The biaxial strain in the (001) plane that brings Si5Ge3 (Pmm2) to a chosen density

The density of Si5Ge3 (Pmm2) should come to 3.406 g/cm³, within 0.006 g/cm³. The question is which biaxial strain in the (001) plane achieves this, and PET-OMat-S calculations in UPET 0.3.1 settle it. The calculations could be run only at 0, +1, +2 and +3 %.

The search begins at 0 %, which gives 3.453 g/cm³. The value stands too high at this point. Because stretching a crystal usually lowers its density, the right move is clear. The search goes to +1 %. There it finds 3.410 g/cm³. That does it. The run at +1 % gives 3.410 g/cm³, and the target is reached after two runs.